Target: a lattice parameter c of 11.124 Å for MoSnS4 (P3m1), to within 0.040 Å, by varying the pressure. Calculations were done with rev-vdW-DF2 in VASP 6.6.1. We can carry out calculations at 0, 2, 4 and 8 GPa, and at no other settings.

We started at 2 GPa, which gives 11.346 Å. So far the result is too high, and pressure usually shortens the lattice parameters. That points to 8 GPa, which gives 10.819 Å. The last two points, joined by a straight line, meet the target at about 4.5 GPa. We used 4 GPa, the nearest setting, which gives 11.116 Å. This is close enough to 11.124 Å, and the search ends after three runs.